A crystal with a set minimum direct gap, sought among crystals of three elements

Target: a minimum direct gap of 0.44 eV, within 0.10 eV, among 12 crystals of three elements. Each candidate is calculated in turn with HISS in the unnamed code. A separate r2SCAN relaxation preceded these calculations. The candidates, with their known mean atomic mass:

| candidate | structure | mean atomic mass (u) |
|---|---|---|
| Ga6Sb5P | Pmm2 | 88 |
| AlCuS2 | I-42d | 39 |
| YCuS2 | Pnma | 54 |
| Ga4In3Sb7 | R3m | 105 |
| LiTaO3 | R3c | 47 |
| BaZn2As2 | I4/mmm | 84 |
| Al6Sb5P | Pmm2 | 67 |
| Ga4In3As7 | R3m | 82 |
| Al3InSb4 | Amm2 | 85 |
| Zn4Te3Se | P-4m2 | 90 |
| BeGeAs2 | I-42d | 58 |
| Hf2CN4 | P-3m1 | 61 |

The choice was guided by earlier results for crystals of three elements: where the mean atomic mass is higher, the minimum direct gap is mostly smaller.

1. The first candidate is YCuS2, with a minimum direct gap of 2.69 eV.
2. Since the last value exceeds the target, a candidate with a higher mean atomic mass is chosen. Ga4In3As7 (82 u) gives 0.84 eV.
3. A linear estimate from the last two results places the target near a mean atomic mass of 88 u. The closest remaining candidate, Ga6Sb5P at 88 u, gives 0.99 eV.
4. Against the rule of thumb, Ga6Sb5P moved the result away from the target. Clearly the mean atomic mass is not the only factor, and the search goes on. To bring the result down, Zn4Te3Se is calculated next, with a higher mean atomic mass of 90 u. It gives 2.46 eV.
5. The result for Zn4Te3Se moved away from the target, against the rule of thumb. So the mean atomic mass is not all that counts. The search continues. To bring the result down, Ga4In3Sb7 is calculated next, with a higher mean atomic mass of 105 u. It gives 0.42 eV.

This crystal meets the target. The search was completed in five runs.